The task is to find the pressure at which GeSnPb4 (P3m1) has a mean nearest-neighbour distance of 2.831 Å, to within 0.002 Å. Calculations with MACE-MPA-0, run in MACE, are used for this. The admissible settings are 0, 0.5, 1 and 1.5 GPa, and no values between them are computed.

A first calculation at 0 GPa gives 2.860 Å.
Result so far: too high. Physical basis for the next step: pressure usually brings the atoms closer together. Next setting: 1 GPa, giving 2.832 Å.
This agrees with the target of 2.831 Å to within the tolerance, which ends the search after two runs.